### Transverse strain of ZrTiO4 (Cmmm) as a function of strain along [001] under uniaxial stress

The strain along [001] under uniaxial stress is sought at which the transverse strain of ZrTiO4 (Cmmm) comes to −0.50 %, within 0.05 %. The transverse strain is calculated with LDA in the unnamed plane-wave code. The admissible settings are -1.5, -0.75, +0.75 and +1.5 %, and no others.

At +0.75 %, the first run gives −0.25 %.
It is known that a crystal that is stretched in one direction usually shrinks across it. With the value too high, the search moves to +1.5 %, which gives −0.51 %.
The result lies within the tolerance around the target −0.50 %. The search stops after two runs.